Calculations with PBEsol in GPAW were made, one candidate at a time, to find which of 12 crystals of space group I-4 reached a volume per atom of 27.031 Å³, within 0.600 Å³.

The table below gives the mean atomic mass of every candidate, which was known beforehand.

| candidate | mean atomic mass (u) |
|---|---|
| ZrHfTiSiS8 | 50.2 |
| Hf5SiN8 | 73.8 |
| YTaGe2O8 | 45.3 |
| MgAg2SiTe4 | 97.3 |
| CaGa2Se4 | 70.8 |
| SnSiO4 | 35.1 |
| LaLuNb2S8 | 63.0 |
| BaSrHfSnO6 | 61.8 |
| Na2SrSiS4 | 36.2 |
| ZnHgSiSe4 | 87.1 |
| Zn2GeSnAs4 | 77.7 |
| Ag2GePbSe4 | 101.4 |

Previous results for crystals of space group I-4 indicated that the mean atomic mass and the volume per atom mostly rose together, with a higher mean atomic mass usually meaning a larger volume per atom. This informed the selection.

First, Zn2GeSnAs4 was calculated, with a result of 23.702 Å³.

As the result lay below the target, ZnHgSiSe4 was taken next for its higher mean atomic mass of 87.1 u, and it gave 24.260 Å³.

This was too low, so a crystal with a higher mean atomic mass was tried next: MgAg2SiTe4, with a mean atomic mass of 97.3 u. It gave 30.250 Å³.

The search ended without a match. Based on the results and the rule that guided the search, the wanted crystal should have had a mean atomic mass between 87.1 u and 97.3 u, but none of the untried candidates fell in that range. The closest result was that of ZnHgSiSe4, at 24.260 Å³.